The pressure that gives Si3P4 (P6_3/m) a chosen change in volume per atom

The target is a change in volume per atom of −1.585 % for Si3P4 (P6_3/m), within 0.100 %. The setting to vary is pressure. Each run uses PBE in VASP. The settings at which a calculation may be performed are restricted to 0.5, 1, 1.5 and 2 GPa.

Start at 2 GPa. The result is −2.478 %.

The first run used a setting at one end of the range. Its result was too low. Only settings on one side remain. The next run uses 1.5 GPa. It gives −1.886 %.

The result came closer to the target. The next run moves further, to 1 GPa. It yields −1.277 %.

No setting meets the target of −1.585 %. The target lies between the results for 1 GPa and 1.5 GPa. These two settings are neighbours. Neither result is within the tolerance. The closest is 1.5 GPa, at −1.886 %. A straight line between the two results reaches −1.585 % at about 1.25 GPa.

The table shows each run in turn. The first row is the first run made.

| pressure (GPa) | change in volume (%) |
|---|---|
| 2 | −2.478 |
| 1.5 | −1.886 |
| 1 | −1.277 |